Here's a search for the share of Cd replaced by Mg at which ZnCdO2 (P3m1) has a mean nearest-neighbour distance of 1.9826 Å (tolerance 0.0020 Å). All runs are PBEsol, done in VASP 6.6.1. Runs are limited to 0, 33.3, 66.7 and 100 %, and no other settings are available.

Starting at 100 %, the result is 1.9732 Å.

Since the first run used an extreme setting and its value was too low, the search can only move one way from there. The next run, with 66.7 %, gave 1.9819 Å. That's within the tolerance, so the search is done.